**Choice of pressure for a target density of GeSb2Te4 (R-3m)**

The density of GeSb2Te4 (R-3m) should reach 7.15 g/cm³, within 0.06 g/cm³. The pressure needed for this is found by PBE+D3(BJ) calculations in the unnamed code. Only the settings -1, 0, 0.3, 0.7, 1.5, 3, 5, 7.5 and 10 GPa are accessible to the calculations.

At 0 GPa, the first run yields 6.56 g/cm³. Because pressure raises the density, a value that is too low points to the next setting, 0.3 GPa. It gives 6.60 g/cm³. The last two runs, joined by a straight line, point to about 4.43 GPa. The nearest setting, 5 GPa, gives 7.17 g/cm³. This satisfies the target within tolerance, and the search ends.